The question is which of 9 crystals with the wurtzite structure reaches a minimum optical phonon frequency of 139.74 cm⁻¹, within 8.00 cm⁻¹. Candidates are calculated one after another using PET-OMat-S+D3(BJ) in UPET. The candidates, with mean nearest-neighbour distance as known from earlier calculations:

<table>
<tr><th>candidate</th><th>mean nearest-neighbour distance (Å)</th></tr>
<tr><td>GaN</td><td>1.95</td></tr>
<tr><td>AlN</td><td>1.89</td></tr>
<tr><td>ZnSe</td><td>2.45</td></tr>
<tr><td>GaAs</td><td>2.46</td></tr>
<tr><td>CdTe</td><td>2.82</td></tr>
<tr><td>ZnS</td><td>2.33</td></tr>
<tr><td>ZnTe</td><td>2.64</td></tr>
<tr><td>BP</td><td>1.95</td></tr>
<tr><td>SiC</td><td>1.88</td></tr>
</table>

Guide for the choice: in earlier results for crystals with the wurtzite structure, mean nearest-neighbour distance and minimum optical phonon frequency mostly move in opposite directions, a larger mean nearest-neighbour distance with a lower minimum optical phonon frequency.

ZnSe is calculated first and gives 50.49 cm⁻¹. To raise the result, the next crystal has a smaller mean nearest-neighbour distance: GaN, at 1.95 Å. Its calculation gives 143.06 cm⁻¹. Found after two runs: this crystal is within the tolerance of the target value.